## Ba3Al2Si2 (Immm): biaxial strain in the (001) plane for a specified density

For Ba3Al2Si2 (Immm), the biaxial strain in the (001) plane giving a density of 3.95 g/cm³, within 0.01 g/cm³, is located through r2SCAN calculations in VASP. Calculations can be set up at -1, -0.5, 0, +0.5 and +1 % and at no other settings.

Run 1 is at −1 %: 3.98 g/cm³.

Stretching a crystal usually lowers its density. As the value is too high, 0 % is the next setting to try. It gives 3.93 g/cm³.

A straight line through the last two runs reaches the target near −0.40 %. The nearest available setting, −0.5 %, gives 3.95 g/cm³.

That meets the target within the tolerance. The search stops here after three runs.

For reference, the runs described above are tabulated below in chronological order.

| strain (%) | density (g/cm³) |
|---|---|
| −1 | 3.98 |
| 0 | 3.93 |
| −0.5 | 3.95 |